### Searching films that contain tellurium for a given electron affinity

The aim is to find, among 8 films that contain tellurium, a crystal whose electron affinity is 4.420 eV to within 0.040 eV. Candidates were calculated one after another using PBE in SIESTA 5.4.2. Before these calculations, all structures were relaxed with LDA. The band gap of each candidate is known from earlier calculations and is listed in the table below.

\begin{tabular}{lrrr}
\hline
candidate & crystal structure & film & band gap (eV) \\
\hline
ZnHgTeSe(11-20) & R3m & 6.4 Å & 1.60 \\
Ga2GeTe(11-20) & R3m & 4.2 Å & 1.23 \\
Ge2SnTe2Se(11-20) & P3m1 & 6.2 Å & 0.39 \\
Zn2CdHg2Te5(010) & Cm & 6.6 Å & 1.65 \\
Sb4Te5Se(110) & C2/m & 14.2 Å & 0.20 \\
ZnTe(110) & zinc blende & 12.7 Å & 2.18 \\
Pt2TeSeS2(010) & Cm & 3.8 Å & 0.47 \\
MgCdTe2(11-20) & P3m1 & 9.1 Å & 2.40 \\
\hline
\end{tabular}

The selection is guided by earlier results for films that contain tellurium: in these, a larger band gap mostly goes with a smaller electron affinity. The search begins with Zn2CdHg2Te5(010), which gives 3.281 eV. As the result falls short of the target, the search moves to a smaller band gap. The next candidate, Sb4Te5Se(110) (0.20 eV), yields 4.415 eV. The result falls within the tolerance, so this crystal is the one that was looked for, and the search ends after two runs.